Which of 13 crystals of four elements has a formation energy of -1.878 eV/atom, within 0.080 eV/atom? We calculate the formation energy with revPBE in SIESTA, one candidate at a time. The mean atomic mass of every candidate is already known:

| candidate | structure | mean atomic mass (u) |
|---|---|---|
| HfSiSnO6 | P222_1 | 46.81 |
| CdSi2GeO7 | C2 | 32.11 |
| SrCuSO | Pmmm | 49.81 |
| TiAlCoPt | Pmmm | 82.22 |
| ScGeSbTe4 | Cccm | 107.11 |
| Co3PdSi2Ge2 | Pm | 60.58 |
| SrYIr4C4 | F222 | 99.34 |
| Cd4TeSeS2 | Cm | 90.04 |
| CuPbOF | P4/nmm | 76.44 |
| Ge2Sn2Te3Se | Cm | 105.56 |
| La2HgSnO6 | R-3 | 69.31 |
| Li2WGeO6 | P4/m | 36.63 |
| AlGaIn2O6 | R3 | 42.23 |

Earlier results for crystals of four elements show a trend: the mean atomic masses and formation energies mostly rise together. This trend steers the choice of the next candidate.

The first candidate is TiAlCoPt, with a formation energy of -0.671 eV/atom. That is too high, so the next candidate has a lower mean atomic mass: AlGaIn2O6, at 42.23 u. It gives -1.768 eV/atom. A linear estimate points to a mean atomic mass of roughly 38.22 u. The closest remaining candidate is Li2WGeO6, with 36.63 u. It yields -1.842 eV/atom. This is the crystal sought. The search takes three runs in all.